Matching a set density within a group of crystals that contain phosphorus

Which of 12 crystals that contain phosphorus has a density of 4.34 g/cm³, within 0.20 g/cm³? The density is calculated with MACE-MPA-0 in MACE, one candidate at a time.

Known mean atomic mass of each candidate:

<table>
<tr><th>candidate</th><th>structure</th><th>mean atomic mass (u)</th></tr>
<tr><td>Ni3P</td><td>I-4</td><td>52</td></tr>
<tr><td>YPbPO</td><td>P4/mmm</td><td>86</td></tr>
<tr><td>Cs4Si2AsP3</td><td>Cm</td><td>76</td></tr>
<tr><td>Al3Ga2As3P2</td><td>Cm</td><td>51</td></tr>
<tr><td>In4BiSbP2</td><td>R3m</td><td>106</td></tr>
<tr><td>Mg3P2O8</td><td>R-3m</td><td>20</td></tr>
<tr><td>AlIn3P4</td><td>Pmm2</td><td>62</td></tr>
<tr><td>Ga3AsP2</td><td>C222_1</td><td>58</td></tr>
<tr><td>Y3SbP2</td><td>Immm</td><td>75</td></tr>
<tr><td>Cu5PS4Cl2</td><td>Amm2</td><td>46</td></tr>
<tr><td>K4BiPO5</td><td>Amm2</td><td>43</td></tr>
<tr><td>Al2GaP3</td><td>Cmc2_1</td><td>36</td></tr>
</table>

Guide: for crystals that contain phosphorus, earlier results show a higher density mostly where the mean atomic mass is higher. Al3Ga2As3P2 comes first and yields 3.77 g/cm³. The result is too low. Ga3AsP2, with the higher mean atomic mass of 58 u, follows and gives 4.40 g/cm³. The result meets 4.34 g/cm³ within the tolerance, and this crystal is the one looked for.